For TaNbC2 (R-3m), the question is which strain along [1-100] under uniaxial stress brings the volume per atom to 10.90 Å³, within 0.01 Å³. Runs with PBEsol in the unnamed plane-wave code settle it. We are restricted to the settings -2.25, -1.5, -0.75 and 0 %, since these are the only ones for which calculations can be run.

We begin at 0 % and obtain 10.98 Å³. The value so far is too high. Since stretching a crystal usually gives it more volume, the next setting lies on the side that corrects this, and it is -1.5 %. It gives 10.90 Å³. The result meets the target of 10.90 Å³ within the tolerance, which ends the search after two runs.